At which strain along [001] under uniaxial stress does the transverse strain of PtIrWMo (Pmm2) reach -0.195 %, within 0.050 %? Calculations with PBE in VASP 6.6.1 are used to find out. Runs can be done only at -2, -1, +1 and +2 %, and at no other settings.

At +2 %, the first result is -0.447 %.

The current value is too low. It is known that a crystal that is stretched in one direction usually shrinks across it, so -1 % is the sensible next setting. It gives 0.235 %.

A straight line through the last two runs reaches the target at about +0.9 %. The nearest available setting is +1 %, which gives -0.226 %.

This is close enough to -0.195 %, and the search ends.